Which of these 11 crystals that contain selenium has a minimum direct gap of 0.5 eV, give or take 0.1 eV? We work through them one by one with G0W0@PBEsol runs in VASP. Before these calculations, all structures had been relaxed with PBEsol.

Known mean atomic mass values for the candidates:

```
candidate     structure  mean atomic mass (u)
Ga4SeS3              Pm                  56.8
MgSe        zinc blende                  51.6
MgCd3Se2S2         P3m1                  72.9
Zn4TeSeS2          P3m1                  66.5
PbSe          rock salt                 143.1
SrSe          rock salt                  83.3
Zn2Hg2SeS3         P3m1                  88.4
ZrHfSe4           P-4m2                  97.6
ZnSe        zinc blende                  72.2
KLiSe2         P6_3/mmc                  51.0
BeCd3Se2S2         P3m1                  71.0
```

For crystals that contain selenium, past results show mean atomic mass and minimum direct gap mostly moving in opposite directions: a higher mean atomic mass, a smaller minimum direct gap. That steers the search.

The first run is Zn2Hg2SeS3, giving 0.7 eV. Since the value exceeds the target, the next candidate is ZrHfSe4, whose mean atomic mass is higher at 97.6 u. Its result is 0.8 eV. That went the wrong way for ZrHfSe4. Mean atomic mass clearly isn't the whole story, but the search goes on. Since the value exceeds the target, the next candidate is PbSe, whose mean atomic mass is higher at 143.1 u. Its result is 0.6 eV. That matches 0.5 eV within the tolerance, so this is our crystal.